Screening crystals of space group I-4m2 for a target minimum direct gap

The question is which of 13 crystals of space group I-4m2 has a minimum direct gap of 5.999 eV, within 0.200 eV. The minimum direct gap is calculated one candidate at a time with SCAN in VASP. The mean nearest-neighbour distance of each candidate is known from earlier calculations. The values are listed below.

| candidate | mean nearest-neighbour distance (Å) |
|---|---|
| KInF4 | 2.10 |
| KGaF4 | 1.94 |
| Al2InP3 | 2.40 |
| Al2GaAsP2 | 2.38 |
| CsGaF4 | 1.99 |
| Si5Sn | 2.40 |
| AlIn2N3 | 2.04 |
| Al2InSb3 | 2.70 |
| Al2GaAs3 | 2.45 |
| Si4Ge5Sn | 2.43 |
| In5As2P3 | 2.57 |
| CsScF4 | 2.10 |
| Al2InAs3 | 2.49 |

Earlier results indicate a rule for crystals of space group I-4m2. Those with a larger mean nearest-neighbour distance mostly show a smaller minimum direct gap. The search relies on this rule.

We start with In5As2P3. The calculation gives 0.521 eV. The target is higher than this result. A candidate with a smaller mean nearest-neighbour distance is therefore chosen. AlIn2N3, at 2.04 Å, gives 0.828 eV. This is too low. A crystal with a smaller mean nearest-neighbour distance is next: KGaF4, with 1.94 Å. It gives 6.091 eV. This crystal fulfils the target of 5.999 eV. The search is complete.